Finding the biaxial strain in the (0001) plane at which the mean nearest-neighbour distance of TiSn2S6 (P-3m1) is 2.533 Å, within 0.001 Å, took several PBE+D3(BJ) calculations in VASP, which I describe below. I should add that I can only run the calculations at -1.6, -0.8, 0, +0.8 and +1.6 % and at nothing in between.

To begin with I tried +1.6 %, which gave 2.540 Å.

Since the value was too high and stretching a crystal usually moves its atoms apart, the sensible next step was +0.8 %. It gave 2.533 Å. Since this lies within the tolerance, the search was complete after two runs.